At what strain along [100] under uniaxial stress does the volume per atom of ScTaO4 (I-4m2) reach 13.431 Å³, to within 0.010 Å³? We answer this with calculations using PET-OMat-S in UPET 0.3.1. Only the settings -3, -1.5, 0, +1.5 and +3 % are open to calculation, and no values in between can be tried.

Our first calculation is made at 0 %. It gives 13.498 Å³. So far the value is too high. Physics gives a clear hint here: stretching a crystal usually gives it more volume. Following that hint, we move to -1.5 % and obtain 13.438 Å³. We have our answer: -1.5 %, giving 13.438 Å³. It took two runs to get there.